## A search over the share of C replaced by Si for a given mean nearest-neighbour distance of C (diamond)

Using PBE in CP2K 2026.2, we searched for the share of C replaced by Si at which the mean nearest-neighbour distance of C (diamond) equalled 1.619 Å within 0.040 Å. Calculations were limited to the settings 0, 37.5, 62.5, 87.5 and 100 %.

At 100 %, the first calculation gave 2.366 Å. With the first run at the end of the available range and its result too high, every remaining candidate lay on one side. We took 87.5 % next and obtained 2.137 Å. Drawing a straight line through the last two results, we estimated the target at about 59 %. We ran at 62.5 %, the nearest available setting, and obtained 1.996 Å. Moving the right way but not far enough, we took a further step to 37.5 %. It gave 1.745 Å. That step moved in the right direction but fell short, so we went on to 0 % and obtained 1.548 Å. We found that the target of 1.619 Å fell between the results for 0 % and 37.5 %, which were adjacent settings. Neither was within the tolerance. The best available setting was therefore 0 %, with 1.548 Å, and a straight line between the two results suggested about 14 %.